### Search over biaxial strain in its plane for a prescribed film height of GeBi2Te4 (single layer)

The biaxial strain in its plane is varied until the film height of GeBi2Te4 (single layer) equals 10.729 Å to within 0.020 Å. Each run is a calculation with PET-OMat-S in UPET 0.3.1. Runs can be carried out at 0, +1, +2 and +3 % only.

At 0 %, the starting point, the calculation returns 10.976 Å.

With the first run placed at the limit of the range and its value above the target, the choice of direction is fixed. The workflow proceeds to +2 %, for which the result is 10.738 Å. This result is within the tolerance, and the search ends after two runs.